## Finding the strain along [010] under uniaxial stress at which Mg3Zn3Al4N8 (C2) reaches a chosen band gap

This section shows how the strain along [010] under uniaxial stress needed for a band gap of 1.94 eV in Mg3Zn3Al4N8 (C2) can be found by calculation. We accept a deviation of 0.01 eV and use PBEsol in VASP. The available settings are limited to -3, -1.5, 0, +1.5 and +3 %, and the answer must be sought among these.

A first calculation is made at 0 %. The result is 1.88 eV. We are below the target, and from one result we cannot yet tell the direction. We therefore calculate at -1.5 % as well, with the result 1.91 eV.

A linear estimate from the last two runs places the target near -3.0 %. The closest setting we can use is -3 %, and there the result is 1.94 eV. This is within the tolerance of the target, so the search ends here after three runs.